Which of these 10 crystals of space group F-43m reaches a formation energy of −1.1995 eV/atom within 0.0600 eV/atom? Running them in turn with PBEsol in the unnamed code.

The table lists the mean nearest-neighbour distance for each candidate. These values come from earlier calculations.

```
candidate,mean nearest-neighbour distance (Å)
TiNi4PbO8,1.9459
BaCaScTaO6,2.1638
TiAlIrW,2.6632
LiAgAuSn,2.8348
CsRbSnI6,3.1345
GeSnO4,1.7567
Ga4InAuSe8,2.5628
MgIn4CdO8,2.1314
Ta4GaTe4Se4,2.5518
TaVRuW,2.6790
```

For crystals of space group F-43m, a larger mean nearest-neighbour distance mostly goes with a higher formation energy. That is from earlier results. We use it to pick the next candidate.

First candidate: LiAgAuSn. Formation energy: −0.3126 eV/atom.

Over target, so smaller mean nearest-neighbour distance next. Candidate Ta4GaTe4Se4, mean nearest-neighbour distance 2.5518 Å. Result: −0.5937 eV/atom.

Linear estimate: mean nearest-neighbour distance near 1.9419 Å. Nearest remaining candidate is TiNi4PbO8, at 1.9459 Å. Got −1.2158 eV/atom.

So this crystal meets the target of −1.1995 eV/atom. Search finished after three runs.